The search ran over 9 crystals that contain selenium, looking for an entropy at 298 K of 31 J/(K·mol of atoms) within 1 J/(K·mol of atoms). Candidates were calculated one after another with PET-OMAD-S in UPET. For every candidate the mean atomic mass was on hand from the start, listed in the table below.

| candidate | structure | mean atomic mass (u) |
|---|---|---|
| CdPbTeSe | R3m | 131.5 |
| La4PSe3 | Pm-3m | 102.9 |
| ZnBe3Se4 | P-43m | 51.0 |
| CdHgSeS | P3m1 | 106.0 |
| FeSeS | Pmn2_1 | 55.6 |
| Zn3HgSe4 | P-43m | 89.1 |
| LiCoSe2 | R-3m | 56.0 |
| SiSe2 | Cc | 62.0 |
| GaCuSe2 | I-42d | 72.8 |

For crystals that contain selenium, earlier results suggested that when the mean atomic mass was higher, the entropy at 298 K was mostly higher too. That steered the choice.

The first candidate was GaCuSe2, and its entropy at 298 K came out as 37 J/(K·mol of atoms). It was too high, so we went for a crystal with a lower mean atomic mass. That was FeSeS, at 55.6 u, and it came out at 22 J/(K·mol of atoms). Going by a straight line through the two latest results, we wanted a mean atomic mass near 65.9 u. That pointed to SiSe2, with 62.0 u, which gave 34 J/(K·mol of atoms). From the last two results, a straight line gave about 60.4 u as the mean atomic mass to aim for. Among the remaining crystals LiCoSe2 was closest, at 56.0 u, and it gave 31 J/(K·mol of atoms). So this crystal was the one, and the search ended.